Searching crystals that contain titanium for a wanted density of states near the Fermi level

The task: among 11 crystals that contain titanium, find a crystal with a density of states near the Fermi level of 0.264 states/eV per atom, within 0.020 states/eV per atom. VASP with PBE calculates one candidate after another.

Earlier calculations provide the following values of the mean nearest-neighbour distance for the candidates.

```
candidate,structure,mean nearest-neighbour distance (Å)
TiTaSi2,Cmmm,2.58
Ti4PtSi3,Pm,2.51
TiAl2Ag,Heusler,2.78
Ba2Ti2N3F3,Cm,2.12
TiTaW2N4,P3m1,1.96
TiCoSi2Ge2,R3m,2.40
TiCu,Amm2,2.65
HfTiCoSi2,I-4m2,2.47
TiMo2CN2,P-6m2,2.17
LaTiSi2,Pmc2_1,2.61
La2TiVO6,P4/mmm,2.12
```

To choose among the candidates, the search uses what earlier results show for crystals that contain titanium, namely that a larger mean nearest-neighbour distance mostly comes with a higher density of states near the Fermi level.

The first candidate, Ti4PtSi3, gives 0.801 states/eV per atom. Since the value is too high, we choose Ba2Ti2N3F3, with a smaller mean nearest-neighbour distance of 2.12 Å. The calculation gives 0.266 states/eV per atom. This crystal is therefore the one the search looks for.